This section determines the biaxial strain in the (100) plane at which the band gap of BaSrZr2O6 (Amm2) reaches 3.338 eV, within 0.008 eV. The question is answered by calculations with PBEsol in VASP. The set of permitted settings comprises -3, -1.5, 0, +1.5 and +3 % and nothing beyond these.

An initial calculation at 0 % yields 3.241 eV. As the value is too low and the direction of change is not yet known, a second run at -3 % is performed, with a result of 3.175 eV. A straight line fitted to the last two values meets the target at approximately +4.4 %. The run at +3 %, the setting closest to this estimate, returns 3.341 eV. The result is therefore close enough to the target of 3.338 eV, and the search ends after three runs.